## Al2Cu2TeS3 (C2): finding the biaxial strain in the (100) plane that gives the wanted band gap

I want to know at which biaxial strain in the (100) plane the band gap of Al2Cu2TeS3 (C2) reaches 1.16 eV, within 0.01 eV. I answer this with PBEsol calculations in VASP 6.6.1. The available runs cover 0, +0.75, +1.5 and +2.25 % and nothing in between.

Starting at +1.5 %, I obtain 1.08 eV. The value is too low. With a single run I cannot tell the direction, so I make a second run at +0.75 %, which gives 1.12 eV. Drawing a straight line through the last two results puts the target at about 0.00 %. At 0 %, the nearest setting I can use, the result is 1.16 eV. That is close enough, so no further runs were needed.